At which biaxial strain in the (100) plane does the mean nearest-neighbour distance of Ta2O5 (Pmmn) come to 1.9259 Å, within 0.0020 Å? Calculations with PBEsol in VASP answer this. The available settings are limited to -0.5, 0, +0.5 and +1 %, and no runs are possible between or beyond them.

A first run at +1 % gives 1.9119 Å.

The starting setting sat at the edge of what is available, and the value it produced is too low. That leaves only settings on one side. Running 0 % next gives 1.9305 Å.

With the target between the results at 0 % and +1 %, the run at +0.5 % comes next and gives 1.9215 Å.

The target of 1.9259 Å falls between the results of neighbouring settings 0 % and +0.5 %. Neither of these is within the tolerance, and there is no setting in between, so the search stops here. The closer of the two is +0.5 %, with 1.9215 Å. On a straight line between the two results, 1.9259 Å would be reached at about +0.26 %.

The following table gives each run in turn, in the same order as the calculations were done.

```
strain (%)  mean nearest-neighbour distance (Å)
1                                        1.9119
0                                        1.9305
0.5                                      1.9215
```